Question: at which biaxial strain in the (010) plane does the density of Si15Ge (Amm2) reach 2.55 g/cm³, within 0.01 g/cm³? Calculations with PBEsol in GPAW 26.7.0 are used to answer it. Runs are available only at -2.4, -1.6, -0.8 and 0 %.

The first run, at -2.4 %, gives 2.61 g/cm³. Current result: too high. It is known that stretching a crystal usually lowers its density. That points to -1.6 %, which gives 2.59 g/cm³. From the last two points, a linear estimate places the target at about 0.00 %. The run at 0 %, the closest setting, returns 2.53 g/cm³. On a linear estimate the target lies at about -0.53 %. Running at the nearest available setting, -0.8 %, yields 2.56 g/cm³. The result meets the target (2.55 g/cm³) within tolerance. Search complete.